## Minimum direct gap of WSeS (R3m) as a function of biaxial strain in the (0001) plane

We look for the biaxial strain in the (0001) plane that brings the minimum direct gap of WSeS (R3m) to 1.99 eV (tolerance 0.02 eV), calculating with SCAN in VASP. Structures come from an earlier relaxation with PBE+D3(BJ). Runs are only possible at the settings -0.75, 0, +0.75 and +1.5 %.

The search begins at 0 %, with a result of 1.87 eV. Too low, but one run alone gives no direction. A second run at +1.5 % gives 1.67 eV.

A straight line through the last two runs reaches the target at about -0.90 %. The nearest available setting is -0.75 %, which gives 1.98 eV. This meets the target of 1.99 eV within tolerance, and the search ends after three runs in total.

All runs from this page are collected below in the order they were carried out.

| strain (%) | minimum direct gap (eV) |
|---|---|
| 0 | 1.87 |
| 1.5 | 1.67 |
| -0.75 | 1.98 |